# Screening of crystals that contain indium for a target band gap

It is to be found which of 13 crystals that contain indium reaches a band gap of 0.571 eV to within 0.060 eV. For this, HSE06 calculations in VASP are run on one candidate at a time. The crystal structures had been relaxed with r2SCAN before these calculations were made. Each candidate is listed below with its mean atomic mass, which was known beforehand.

```json
[
  {"candidate": "Al2GaInSbP3 (P1)", "mean atomic mass (u)": 56.6},
  {"candidate": "GaIn3P4 (Pmm2)", "mean atomic mass (u)": 67.3},
  {"candidate": "In6Sb2As2PN (Cm)", "mean atomic mass (u)": 93.9},
  {"candidate": "Al2InSb3 (I-4m2)", "mean atomic mass (u)": 89.0},
  {"candidate": "InAu3BiSb (Cmmm)", "mean atomic mass (u)": 172.7},
  {"candidate": "Al2GaInSb4 (P3m1)", "mean atomic mass (u)": 90.7},
  {"candidate": "Al3InSb4 (Amm2)", "mean atomic mass (u)": 85.4},
  {"candidate": "AlIn2N3 (Imm2)", "mean atomic mass (u)": 49.8},
  {"candidate": "CuInS2 (Aem2)", "mean atomic mass (u)": 60.6},
  {"candidate": "AlIn3Sb2P2 (Cmm2)", "mean atomic mass (u)": 84.6},
  {"candidate": "Al3InAs2P2 (P1)", "mean atomic mass (u)": 50.9},
  {"candidate": "Y3Sc2InN6 (P2/m)", "mean atomic mass (u)": 46.3},
  {"candidate": "In6SbAs3P2 (Cm)", "mean atomic mass (u)": 91.4}
]
```

For crystals that contain indium, it is known from earlier results that a higher mean atomic mass mostly goes with a smaller band gap. Candidates are chosen with this in mind.

A first calculation was made for In6SbAs3P2, giving 0.494 eV.

Since the result was too low, Al2InSb3 was chosen next for its lower mean atomic mass of 89.0 u. A value of 1.542 eV was obtained.

The last result lies above the target, which points to a crystal with a higher mean atomic mass. Al2GaInSb4, at 90.7 u, produces 0.593 eV.

This crystal is therefore taken to be the one sought, and the search is concluded after three runs.